## Which of the films that contain tin meets a target minimum direct gap

Which of 10 films that contain tin has a minimum direct gap of 1.9 eV, within 0.1 eV? The minimum direct gap is calculated with r2SCAN+rVV10 in the unnamed code, one candidate at a time.

For every candidate, earlier calculations provide the mean nearest-neighbour distance, listed below.

```
candidate          crystal structure    film  mean nearest-neighbour distance (Å)
BeCdSn2P4(100)                   I-4  14.2 Å                                 2.31
Ca2SnO4(100)                    Pbam   5.7 Å                                 2.10
CaSnO3(11-20)                    R-3  11.0 Å                                 2.08
SnPb2Se3(11-20)                P-3m1   4.3 Å                                 2.78
SnPb2Te2Se(10-10)              P-3m1  15.7 Å                                 3.00
Sn3PbO8(010)                    Cmmm  10.4 Å                                 2.03
Ba4CdHgSn2(10-10)               R-3m   3.5 Å                                 3.36
ZnSnAsP(010)                      Cc   8.1 Å                                 2.41
HfSnO4(010)                     Cmmm  13.8 Å                                 2.01
SnPbSeS(11-20)                   R3m   8.5 Å                                 2.69
```

In earlier results for films that contain tin, a smaller minimum direct gap mostly came with a larger mean nearest-neighbour distance, so the mean nearest-neighbour distance serves as a guide. The first candidate is SnPb2Te2Se(10-10), with a minimum direct gap of 0.6 eV. Below target. Next is BeCdSn2P4(100), chosen for its smaller mean nearest-neighbour distance (2.31 Å), and it gives 0.3 eV. Against the rule of thumb, BeCdSn2P4(100) took the result further from the target. Clearly mean nearest-neighbour distance is not the whole story, and we continue. Since the value falls short, we turn to HfSnO4(010), with a smaller mean nearest-neighbour distance of 2.01 Å. The result is 2.5 eV. Using a linear estimate, a mean nearest-neighbour distance of about 2.09 Å should hit the target. The best match left is CaSnO3(11-20), with 2.08 Å, and its result is 2.9 eV. Contrary to the rule of thumb, CaSnO3(11-20) moved the result away from the target. Other factors besides mean nearest-neighbour distance are at work, so the search continues. Since the value is above the target, Ca2SnO4(100) is chosen next for its larger mean nearest-neighbour distance of 2.10 Å. It yields 1.9 eV. This is the crystal we were looking for, found after five runs.